# The shear modulus as a selection criterion for crystals of space group Pm

Out of 11 crystals of space group Pm we seek one whose shear modulus is 29 GPa to within 2 GPa, computing the shear modulus for one candidate at a time with PET-OMat-S in UPET. The table below summarises the mean nearest-neighbour distance for each candidate, taken from earlier calculations.

```
candidate	mean nearest-neighbour distance (Å)
Ti3MoSi4	2.48
NiPt2RuGe4	2.48
CoPd4PtGe3	2.52
PdIr3Si3Ge	2.44
Mg2Hg3Pt3	2.77
GaIn5Sb6	2.81
Sr4Ca4Ge3Sn	3.17
Ti2W2Si3Ge	2.58
Ni3Pd3Si2Ge	2.37
Al3InAs2P2	2.43
CoNiPt2Ge4	2.42
```

Earlier results for crystals of space group Pm show that those with a larger mean nearest-neighbour distance mostly have a lower shear modulus. This guides the choice of the next candidate.

Al3InAs2P2 is calculated first, and its shear modulus is 39 GPa. The result lies above the target, which points to a larger mean nearest-neighbour distance. The next candidate is CoPd4PtGe3, with 2.52 Å, and it gives 29 GPa. That is within the tolerance, so this is the crystal the search was meant to find.